The aim is to find, among 11 crystals of space group Pm, one with a minimum direct gap of 0.4 eV to within 0.1 eV. Each candidate is calculated in turn with LDA in SIESTA 5.4.2. Earlier calculations already provide the mean nearest-neighbour distance for every candidate, listed here.

| candidate | mean nearest-neighbour distance (Å) |
|---|---|
| Pb2TeS | 2.90 |
| Al3Ga2InP6 | 2.36 |
| Al3Ga2InN6 | 1.90 |
| W2Mo2Se7S | 2.49 |
| In4Te2SeS | 2.65 |
| Li2H2SO | 1.43 |
| Al3Ga2InAs6 | 2.45 |
| Be3CdO4 | 1.65 |
| Ge3SnSe3S | 2.56 |
| ZrHfSe2S2 | 2.55 |
| Al3Ga2InSb6 | 2.65 |

For crystals of space group Pm, earlier results link a larger mean nearest-neighbour distance to a smaller minimum direct gap in most cases. Candidates are picked with this in mind.

The first candidate is In4Te2SeS, and its minimum direct gap comes out as 0.2 eV. The value is short of the target, so we pick ZrHfSe2S2, whose mean nearest-neighbour distance is smaller at 2.55 Å. The calculation gives 0.4 eV. The result is close enough to 0.4 eV, and this crystal completes the search.